Question: at which biaxial strain in its plane does the electron affinity of SnSe (single layer) reach 3.59 eV, within 0.01 eV? I answer it with PBEsol calculations in VASP. I can only run the calculations at -2, -1, 0, +1 and +2 %.

Starting point: −1 %, giving 3.42 eV. Too low, and the direction is unknown after one run. Second run at 0 %: 3.49 eV. Taking the last two points as a straight line puts the target at roughly +1.4 %, so I go to +1 %, the nearest setting. It gives 3.55 eV. A straight line through the last two runs reaches the target at about +1.7 %. The nearest available setting is +2 %, which gives 3.59 eV. The result matches the target of 3.59 eV closely enough, so I end the search.